**Ti3VN4 (Pm-3m): pressure required for a given density**

Calculations with PBEsol in GPAW 26.7.0 are used to find the pressure at which the density of Ti3VN4 (Pm-3m) equals 5.86 g/cm³ to within 0.01 g/cm³. Runs can only be made at the following settings: 0, 2.5, 5 and 10 GPa.

A first run at 2.5 GPa gives a value of 5.73 g/cm³.

The result so far is too low, and pressure raises the density. On that basis the search continues with 10 GPa, which returns 5.86 g/cm³.

This agrees with the target within tolerance, which ends the search.